Among 16 crystals that contain lead, I look for a transverse speed of sound of 1.6 km/s within 0.1 km/s. Each candidate is calculated in turn with PET-OMat-S in UPET. The volume per atom of each candidate is known from earlier calculations and is listed in the table below.

| candidate | structure | volume per atom (Å³) |
|---|---|---|
| PbZrO3 | cubic perovskite | 14.7 |
| Si2Ge2PbC | Cm | 20.6 |
| Hg2Pb2Se3S | Pm | 30.2 |
| HfFe2PbO6 | R3 | 12.5 |
| MgPbSeS | P4/mmm | 24.6 |
| Si4Ge5Pb | R3m | 23.9 |
| CdPb2Cl6 | P-31m | 30.1 |
| SiGe2Pb | P-4m2 | 27.2 |
| Si3Pb2 | C2/m | 27.7 |
| Pb5TeS4 | R-3m | 28.6 |
| Hg3PbTe4 | Pm-3m | 30.9 |
| Si3Ge3PbC | R3m | 20.6 |
| GePb6C | Cm | 30.8 |
| PbO2 | Pbcn | 14.4 |
| Ge2SnPb2C | I-4m2 | 27.3 |
| CsPbCl3 | cubic perovskite | 37.7 |

Since earlier results for crystals that contain lead mostly pair a larger volume per atom with a lower transverse speed of sound, I use the volume per atom to pick which candidate to try.

I begin with Si4Ge5Pb and find a transverse speed of sound of 2.6 km/s.

The result exceeds the target. I therefore choose Hg3PbTe4, whose volume per atom is larger at 30.9 Å³, and obtain 1.3 km/s.

From a linear estimate based on the last two results, I expect the target near a volume per atom of 29.3 Å³. The nearest remaining candidate is Pb5TeS4, at 28.6 Å³, which yields 1.8 km/s.

A linear estimate from the last two points gives a volume per atom of about 29.5 Å³. I therefore calculate CdPb2Cl6, with 30.1 Å³ the closest remaining, and get 1.5 km/s.

I find the target of 1.6 km/s met by CdPb2Cl6, with 1.5 km/s, after four runs.